Finding the biaxial strain in the (100) plane that gives TaNbP2 (Imm2) the wanted volume per atom

We want to find the biaxial strain in the (100) plane at which TaNbP2 (Imm2) has a volume per atom of 15.885 Å³, within 0.040 Å³. The runs are done with WC in GPAW 26.7.0. Keep in mind that calculations are available only at 0, +1, +2 and +3 %, so the answer has to be one of these settings.

The first run, at 0 %, gives 15.600 Å³. So far the result is too low. Recall that stretching a crystal usually gives it more volume. Following that, we try +2 % next and obtain 15.957 Å³. The results at 0 % and +2 % lie on either side of the target. A run at +1 %, between the two, gives 15.782 Å³. We have run out of settings. The results for +1 % and +2 %, two neighbours in the list, bracket the target of 15.885 Å³, but each misses it by more than the tolerance allows. The nearer one is +2 % with 15.957 Å³. Linear interpolation between the two suggests a value of about +1.6 % would hit the target.